We calculate the static permittivity of 14 crystals of space group R-3 with PBEsol in VASP, one candidate at a time, until one comes within 1.0 of 10.7.

Earlier calculations give the band gap of all candidates, collected in the following table.

```
candidate  band gap (eV)
LiPF6               7.83
MgSiO3              6.02
CaGeO3              3.88
AlGaF6              6.12
TeSO6               1.35
Ba2LaSbO6           4.08
SrSnO3              2.81
ScAlGa2O6           3.73
CaMgSi2O6           5.24
La2ZrPbO6           2.39
ScInBi2O6           2.65
Ba2TaBiO6           2.45
CaMgGe2O6           3.97
CaMgC2O6            5.03
```

Among crystals of space group R-3, a larger band gap has mostly gone with a lower static permittivity in earlier results, and the search uses this to choose candidates.

We start with CaMgC2O6, which gives 7.8. The result is below the target. Next is CaMgGe2O6, whose band gap is smaller at 3.97 eV, and it comes out at 9.2. A linear estimate from the last two results points to a band gap of roughly 2.83 eV. We take SrSnO3, at 2.81 eV the nearest one left, and obtain 10.9. Since the value is within the tolerance, this is the crystal the search was meant to find.